For 14 crystals of three elements, the question is which one reaches a maximum zone-centre phonon frequency without LO shift of 387.36 cm⁻¹ within 40.00 cm⁻¹. One candidate after another is calculated with PET-MAD-S 1.6, using UPET 0.3.1.

Each candidate's mean nearest-neighbour distance, from earlier calculations, appears in the table below.

```
candidate         structure  mean nearest-neighbour distance (Å)
Ti3InN4               Pm-3m                               2.1800
Mg4Te3S               P-4m2                               2.6824
Nb2SeS                P-6m2                               2.5538
BaPbO3     cubic perovskite                               2.3263
MgSiN2                 P3m1                               1.7790
Ti3WO8                 P2/m                               1.9364
LaH2F                P4/mmm                               2.3384
Hf5GeN8                 I-4                               1.9768
K6BiSb                P-6m2                               3.5654
LuNi2Si2             I4/mmm                               2.4109
Cs3RbBr4              Im-3m                               3.7124
In2CN                P4/mmm                               2.3501
ScZn2Au             Heusler                               2.7538
NbWSi4               P2_1/m                               2.6199
```

Guided by earlier results for crystals of three elements, in which a larger mean nearest-neighbour distance mostly came with a lower maximum zone-centre phonon frequency without LO shift, the search picks its candidates accordingly.

1. As a starting point, BaPbO3 is calculated, giving a maximum zone-centre phonon frequency without LO shift of 566.97 cm⁻¹.
2. A larger mean nearest-neighbour distance is needed after this high result, and Mg4Te3S, at 2.6824 Å, is calculated next, giving 329.37 cm⁻¹.
3. A linear estimate puts the target at a mean nearest-neighbour distance of about 2.5955 Å. Of the remaining crystals, NbWSi4 is nearest, at 2.6199 Å, and it yields 396.23 cm⁻¹.

In total three runs were needed to find the crystal that was looked for.